### Matching a set transverse speed of sound within a group of crystals of space group Pmmm

Goal: a transverse speed of sound of 1.7 km/s ± 0.1 km/s among 11 crystals of space group Pmmm. Candidates are calculated one by one (SevenNet-0, SevenNet 0.13.0).

Mean nearest-neighbour distance for each candidate, from earlier calculations:

| candidate | mean nearest-neighbour distance (Å) |
|---|---|
| MnFeCoNi5 | 2.46 |
| CoNiMo2 | 2.58 |
| TaRuO4 | 2.00 |
| TiTaCo2Rh2Ru2 | 2.66 |
| Li2MgAg | 2.80 |
| FeCoNiPt | 2.56 |
| NiPtRhRu | 2.66 |
| Fe2Ni5Pt | 2.49 |
| Fe2Ni5Pd | 2.49 |
| Ti2INF2 | 2.16 |
| BaSrCoNiO5 | 2.06 |

The choice is guided by earlier results for crystals of space group Pmmm: a larger mean nearest-neighbour distance mostly means a lower transverse speed of sound. For BaSrCoNiO5, tried first, the transverse speed of sound comes out at 2.6 km/s. To come down, the search turns to a larger mean nearest-neighbour distance: CoNiMo2 (mean nearest-neighbour distance 2.58 Å) yields 1.9 km/s. Too high. Next is NiPtRhRu, whose mean nearest-neighbour distance is larger (2.66 Å). Result: 2.3 km/s. The result for NiPtRhRu moved away from the target, against the rule of thumb, so mean nearest-neighbour distance is not all that counts. The search continues. To come down, the search turns to a larger mean nearest-neighbour distance: Li2MgAg (mean nearest-neighbour distance 2.80 Å) yields 1.7 km/s. This crystal is therefore the answer, found after four runs.